Screening crystals of space group I4mm by Young's modulus

We calculate the Young's modulus of 16 crystals of space group I4mm one by one with PBEsol in the unnamed code until one reaches 499.4 GPa within 20.0 GPa. Previous calculations already determine the mean nearest-neighbour distance for every candidate, which the table summarises.

```
candidate    mean nearest-neighbour distance (Å)
NbVMo                                      2.667
Ti2VC2N                                    2.085
VSiGe                                      2.577
BaAl3Cu                                    2.709
BaSrCa2Sb2O                                2.776
Ba4I2BrClF4                                2.884
BaAuSi2Ge                                  2.699
AlCoCu                                     2.429
Ti2NbC2N                                   2.115
TaWGe                                      2.742
TaNbVC3                                    2.125
Ta4Se3SN4                                  2.320
TiTaVC3                                    2.087
ScIrSi3                                    2.434
Th4SeS3O4                                  2.579
HfWSi                                      2.687
```

The choice follows a trend from earlier results for crystals of space group I4mm: where the mean nearest-neighbour distance is larger, the Young's modulus is mostly lower. We begin with VSiGe, which gives 303.6 GPa. The result is too low. A smaller mean nearest-neighbour distance points to Ta4Se3SN4, with 2.320 Å, and the calculation gives 176.1 GPa. For Ta4Se3SN4, the result departs from the target despite the rule of thumb. The mean nearest-neighbour distance alone does not determine the outcome. Since the result is too low, the next candidate has a smaller mean nearest-neighbour distance. We choose Ti2VC2N (2.085 Å) and obtain 512.7 GPa. We reach the target with Ti2VC2N, at 512.7 GPa, after three runs.